The task is to find the biaxial strain in the (0001) plane at which the in-plane stress of MoSe2 (P6_3/mmc) reaches 4.62 GPa, within 0.50 GPa. This is answered by calculations with PBE+D3(BJ) in VASP. Runs are possible at -2.4, -1.2, +1.2 and +2.4 %, and at no intermediate or other setting.

At −2.4 %, the first calculation yields −5.79 GPa. The result so far is too low, and since more stretching needs more tensile stress, the setting +1.2 % is the appropriate next step. It gives 2.53 GPa. A linear estimate from the last two results places the target at about +2.1 %. The closest setting available, +2.4 %, gives 4.86 GPa. This lies within the tolerance of the target value, and no further runs are needed.